## A scan over the pressure to reach a wanted lattice parameter a for ZnCu2SnO4 (P4mm)

Using VASP 6.6.1 with PBE+D3(BJ), we search for the pressure at which ZnCu2SnO4 (P4mm) has a lattice parameter a of 3.829 Å, to within 0.001 Å. Runs can be done at 0, 1, 2, 3 and 4 GPa, but not at any setting in between or beyond.

The first run, at 3 GPa, gives 3.831 Å. The value we have is too high, and we know that pressure usually shortens the lattice parameters. That points us to 4 GPa. This run gives 3.825 Å. Between 3 GPa and 4 GPa, two neighbouring settings, the result crosses the target of 3.829 Å, yet neither result is close enough to count. The best we can offer is 3 GPa, which gives 3.831 Å. Linear interpolation places the target near 3.3 GPa.